Which of 14 crystals of space group P3m1 that contain antimony has a Debye temperature of 203.09 K, within 6.00 K? The Debye temperature is calculated for one candidate at a time with PET-OMat-S+D3(BJ) in UPET. The mean atomic mass of each candidate is already known and is listed below.

| candidate | mean atomic mass (u) |
|---|---|
| In2SbAs | 107 |
| Al2GaSbP2 | 51 |
| GaInSb2 | 107 |
| InBSbP | 70 |
| AlGa2In3Sb6 | 103 |
| Al2SbAs | 63 |
| GaIn2Sb3 | 111 |
| NaLi5Sb2 | 38 |
| LuY2Ni3Sb3 | 99 |
| Ga2SbAs | 84 |
| InAlSb2 | 96 |
| Ga4B2Sb3As3 | 74 |
| Ga4In2Sb3As3 | 92 |
| Ga5InSb6 | 99 |

For crystals of space group P3m1 that contain antimony, previous results indicate that the Debye temperature is mostly lower where the mean atomic mass is higher. The choice of candidates is guided accordingly.

The first candidate is Ga4In2Sb3As3, with a Debye temperature of 247.72 K.

Since the value exceeds the target, the next candidate has a higher mean atomic mass. This is In2SbAs (107 u), which yields 189.06 K.

A straight line through the last two results puts the target at a mean atomic mass of about 103 u. Of the remaining candidates, AlGa2In3Sb6 comes closest (103 u), and it gives 202.91 K.

This crystal therefore meets the requirement, and the search concludes after three runs.